The question is which strain along [11-20] under uniaxial stress brings the volume per atom of Mg3Sb2 (P-3m1) to 25.473 Å³ within 0.005 Å³. I calculate this with PET-MAD-S 1.6+D3(BJ) in UPET. The available settings are -1.5, -1, -0.5 and 0 %, and I have no runs between them.

My first run is at 0 % and yields 25.500 Å³.

Because stretching a crystal usually gives it more volume and the current value is too high, the next setting to try is -0.5 %. It gives 25.470 Å³.

This is within the tolerance, so I stopped after two runs.

Between the runs, interpolation gives about -0.450 % for exactly 25.473 Å³.